## Adjusting the biaxial strain in the (11-20) plane to reach a set mean nearest-neighbour distance in In3Ni2 (P-3m1)

Using LDA in SIESTA, we determined the biaxial strain in the (11-20) plane required for the mean nearest-neighbour distance of In3Ni2 (P-3m1) to equal 2.599 Å within 0.001 Å. Runs are available at 0, +0.5, +1 and +1.5 % and at no other settings.

The first calculation, at 0 %, gave 2.594 Å. The value obtained so far was too low. Since stretching a crystal usually moves its atoms apart, the next run used +1 %, which gave 2.603 Å. From a linear estimate through the last two runs, the target should be reached at roughly +0.56 %. At +0.5 %, the closest accessible setting, the value was 2.599 Å. With this value inside the tolerance, the search was concluded.